The band gap of ZnAlInO4 (Imma) is to reach 3.610 eV, within 0.007 eV, by a suitable choice of strain along [010] under uniaxial stress. Calculations with HSE03 in VASP find it. The geometries come from an earlier relaxation with another method, r2SCAN. We may compute the crystal at -4.5, -3, -1.5 and 0 % and at no other setting.

The first run, at -4.5 %, gives 3.756 eV. Since the first run sat at the end of the range and came out too high, the search can move in one direction only. Step: -3 %, giving 3.751 eV. The last step pointed the right way but stopped short. At -1.5 %, further on, the result is 3.688 eV. A straight line through the last two runs reaches the target at about +0.4 %. The nearest available setting is 0 %, which gives 3.607 eV. This is within the tolerance, and the search stops here, after four runs.